Runs with HSE06+D3 in VASP are used to find the strain along [1-100] under uniaxial stress at which the band gap of InSe (R3m) equals 1.257 eV within 0.010 eV. Calculations are available only at the following settings: -3, -2, -1 and 0 %.

A first calculation at 0 % yields 1.232 eV.

Starting at an extreme setting gave a value below the target. The remaining candidates therefore all lie on one side, and -2 % is tried next. The result is 1.359 eV.

The target lies between the results at -2 % and 0 %, so -1 % comes next. It gives 1.296 eV.

No available setting reaches the tolerance. The results for -1 % and 0 %, which are neighbours, lie on either side of the target of 1.257 eV. Choosing the closer one gives 0 % with 1.232 eV. On a straight line between them the target lies at about -0.4 %.

The runs described above are gathered here, with the earliest first.

```
strain (%)  band gap (eV)
0                   1.232
-2                  1.359
-1                  1.296
```